At which pressure does the density of WSnO5 (Pm) come to 6.4 g/cm³, within 0.1 g/cm³? This is determined here by calculations with PET-OMat-S, carried out in UPET 0.3.1. Runs can be performed at 0, 5, 10, 15 and 20 GPa, and at no settings in between.

Starting from 15 GPa, the first result is 7.3 g/cm³. At this point the result is too high. It is known that pressure raises the density. This points the search toward 10 GPa, where the value is 7.0 g/cm³. From the last two runs, a linear estimate puts the target at about 0.0 GPa. The closest setting available is 0 GPa, and there the result is 6.4 g/cm³. This meets the target of 6.4 g/cm³ within the tolerance, so the search stops after three runs.